Tuning the band gap of ZnGeN2 (P2_1/c) through the share of Ge replaced by Si

The aim of this part of the work was to locate the share of Ge replaced by Si for which the band gap of ZnGeN2 (P2_1/c) equals 3.603 eV within a tolerance of 0.080 eV. The calculations were carried out with r2SCAN in the unnamed plane-wave code. Since runs are possible only at 0, 25, 50, 75 and 100 %, the answer is restricted to these values.

The search started from 75 %, which gives a value of 3.229 eV. This value is too low, and since a single run does not show in which direction to proceed, a second calculation was performed at 25 %, giving 2.425 eV. The straight line defined by the last two results crosses the target at approximately 98 %, so the next run was made at 100 %, the nearest available setting. It yields 3.633 eV. This value lies within the tolerance, so the search was complete after three runs.